For Sr3Ca3ZnAu2Hg (Amm2), the biaxial strain in the (001) plane giving a volume per atom of 30.67 Å³, to within 0.07 Å³, was sought through a series of calculations with PBEsol in VASP 6.6.1. At no setting other than -2.4, -1.2, 0, +1.2 and +2.4 % was a run possible.

The run at 0 % came first and gave 29.97 Å³.

+2.4 % was tried next and gave 30.71 Å³. It had been chosen because the value was too low and because stretching a crystal usually gives it more volume.

This met the tolerance, and the search stopped after two runs.

Interpolation between the runs placed the exact value of 30.67 Å³ at roughly +2.27 %.